### Finding the right thickness of a film with (100) faces for a target band gap of SnO2 (P4_2/mnm)

We want to find the thickness of a film with (100) faces at which SnO2 (P4_2/mnm) has a band gap of 1.52 eV, to within 0.02 eV. The calculations use LDA in GPAW. The structures used here had already been relaxed with PBEsol. Keep in mind that the runs are limited to 4.8, 7.2, 9.5 and 11.9 Å.

The first run, at 4.8 Å, gives 1.75 eV.
We started at the edge of the range and landed too high. From here the search can only go one way, so we try 7.2 Å. This gives 1.52 eV.
That meets the target, so we stop after two runs.